**Finding the strain along [111] under uniaxial stress at which MgO (rock salt) reaches a target isotopically pure lattice thermal conductivity at 300 K**

Calculations with PBEsol in VASP are used to locate the strain along [111] under uniaxial stress at which MgO (rock salt) has an isotopically pure lattice thermal conductivity at 300 K of 56.93 W/(m K), within 0.40 W/(m K). Calculations are available only at 0, +0.5, +1 and +1.5 %.

At 0 %, the starting point, the value is 64.62 W/(m K). A value that is too high at the extreme setting of the range leaves only one direction open. The search continued with +0.5 % and obtained 62.16 W/(m K). A straight line through the previous two results crosses the target at about +1.56 %. Taking the nearest available setting, +1.5 %, yields 57.18 W/(m K). This lies within the tolerance, and the search ends after three runs.